### A crystal with the wanted band gap among crystals of space group R3m

Using Quantum ESPRESSO with LDA, candidates among 8 crystals of space group R3m are calculated one by one until one has a band gap of 0.286 eV, within 0.030 eV.

The table below gives the formation energy of the candidates as found in earlier calculations.

\begin{tabular}{lr}
\hline
candidate & formation energy (eV/atom) \\
\hline
Al4Cd2Se7S & -0.8115 \\
KNbSe3 & -0.7881 \\
MgSnSeS & -0.8939 \\
Al3In2As3P2 & -0.3638 \\
SiGe3Sn & 0.0643 \\
In2B2As3P & 0.2787 \\
Zr2Ta2SiC3 & -0.7192 \\
Y2ScInN4 & -1.6006 \\
\hline
\end{tabular}

Among crystals of space group R3m, a higher formation energy mostly goes with a smaller band gap, according to earlier results. The choice follows this. Beginning with Zr2Ta2SiC3 gives 0.000 eV. The result is below target. Next comes MgSnSeS, whose formation energy is lower at -0.8939 eV/atom, and it gives 0.292 eV. This crystal fits the target, and the search ends after two runs.